Crystals of space group P-4m2 screened for a given minimum optical phonon frequency

Calculations with r2SCAN in GPAW 26.7.0 were run one candidate at a time to find which of 14 crystals of space group P-4m2 had a minimum optical phonon frequency of 76.8 cm⁻¹, within 4.0 cm⁻¹.

We started from the volume per atom of the candidates, which earlier calculations had already provided, as given below.

| candidate | volume per atom (Å³) |
|---|---|
| SiGe3 | 22.143 |
| ZnCdSe2 | 25.517 |
| Ga2AsP | 21.688 |
| Li2CrSe2 | 21.305 |
| CdHgS2 | 25.806 |
| AlInSbAs | 28.654 |
| Ge3Pb | 27.012 |
| Al2AsP | 21.724 |
| InAgSe2 | 27.996 |
| GaIn5As6 | 27.394 |
| Ge3C | 16.970 |
| GaInAs2 | 25.552 |
| AlGaIn2Sb4 | 31.835 |
| MoSiC2 | 11.739 |

The choice of the next candidate followed earlier results for crystals of space group P-4m2, in which a larger volume per atom was mostly accompanied by a lower minimum optical phonon frequency.

We started with AlInSbAs, which gave 45.9 cm⁻¹.

The result was below the target, and we moved to a smaller volume per atom with ZnCdSe2 (25.517 Å³), which gave 53.6 cm⁻¹.

A linear estimate from the last two results placed the target near a volume per atom of 16.065 Å³. The closest remaining candidate was Ge3C (16.970 Å³), which gave 111.5 cm⁻¹.

From the last two results, a linear estimate pointed to a volume per atom of about 22.092 Å³. Among the remaining candidates, SiGe3 was closest, with 22.143 Å³, and its result was 95.3 cm⁻¹.

The search ended without a match. From the results so far and the rule that guided the search, the wanted crystal was expected to have a volume per atom between 22.143 Å³ and 25.517 Å³, but none of the untried candidates fell in that range. The closest result was that of SiGe3, at 95.3 cm⁻¹.